At which biaxial strain in the (11-20) plane does the in-plane stress of GeSn2Te3 (P-3m1) reach 1.0 GPa, within 0.2 GPa? I answer this question with calculations using PBEsol in VASP. The available data are limited to the settings -2, -1, +1 and +2 %.

At -2 %, the starting point, the result is -1.9 GPa. The search has so far produced a value that is too low. As more stretching needs more tensile stress, the setting to try next is -1 %. Its result is -1.0 GPa.

A straight line through the last two runs reaches the target at about +1.2 %. The nearest available setting is +1 %, and there I obtain 0.9 GPa. This meets the target of 1.0 GPa within the tolerance, which concludes the search.